# Finding a crystal with the right density among crystals that contain gallium

Using PET-OMAD-S in UPET, we calculate the density of one candidate at a time, looking among 11 crystals that contain gallium for one that gives 4.375 g/cm³ within 0.300 g/cm³. The table below gives the mean atomic mass of each candidate, which we know beforehand.

| candidate | structure | mean atomic mass (u) |
|---|---|---|
| HfGaPd2 | Heusler | 115.3 |
| GaIn3Sb4 | R3m | 112.7 |
| Li6GaCu | P-6m2 | 21.9 |
| Ga2IrRu | Heusler | 108.2 |
| Ga2O3 | P6_3/mmc | 37.5 |
| GaIn3SbAs3 | Pm | 95.1 |
| Ga3B3Sb4As2 | Cm | 73.2 |
| SrGa2Ag3 | P6/mmm | 91.8 |
| Al3Ga3Sb5P | Cm | 77.5 |
| Ti4AlGaC2 | P-6m2 | 39.0 |
| Ga2In2AsN3 | R3m | 60.8 |

Among crystals that contain gallium, earlier results show that the density is mostly higher when the mean atomic mass is higher. This guides our choice of candidate.

We start with Ga2IrRu. The calculation gives 13.314 g/cm³. The result is above the target. Following the rule of thumb, we move to a lower mean atomic mass and choose Ga2O3 (37.5 u), which gives 6.053 g/cm³. Too high. The next candidate should have a lower mean atomic mass, so we take Li6GaCu, at 21.9 u, and get 2.350 g/cm³. The search is now finished, and it has not found the crystal we were after. From the rule behind the search and the values computed so far, the mean atomic mass should fall between 21.9 u and 37.5 u. Checking the remaining candidates shows that none of them is in this range. The nearest result came from Ga2O3, at 6.053 g/cm³.